Among 13 crystals of space group P3m1 that contain nitrogen, which reaches an elastic constant C33 of 663 GPa to within 20 GPa? SevenNet 0.13.0 calculations with SevenNet-l3i5, one candidate at a time, will tell. For every candidate, the volume per atom is already available from previous calculations and is listed below.

\begin{tabular}{lr}
\hline
candidate & volume per atom (Å³) \\
\hline
HfNbCrN3 & 10.47 \\
TiMo3CN3 & 10.25 \\
YScInN3 & 13.14 \\
YScAlN3 & 11.57 \\
HfMoN & 13.48 \\
GaInAsN & 19.65 \\
ZnSiN2 & 10.78 \\
GaAlN2 & 11.17 \\
TiMoN & 12.05 \\
Ta2VCN2 & 10.38 \\
TaV2MoCN3 & 9.91 \\
Ti2NbCN2 & 10.27 \\
YScGaN3 & 12.06 \\
\hline
\end{tabular}

The volume per atom serves as a guide here, since earlier results for crystals of space group P3m1 that contain nitrogen show that a larger volume per atom mostly comes with a lower elastic constant C33. Starting with TiMoN, the elastic constant C33 comes out at 473 GPa. Too low, so next comes a crystal with a smaller volume per atom: TaV2MoCN3, at 9.91 Å³. It gives 757 GPa. A straight line through the last two results gives a target volume per atom of about 10.62 Å³. HfNbCrN3, at 10.47 Å³, is the closest one left and yields 228 GPa. The result is below the target. We move to a smaller volume per atom and take TiMo3CN3 (10.25 Å³), which gives 661 GPa. It meets the target 663 GPa, and the search ends with this crystal.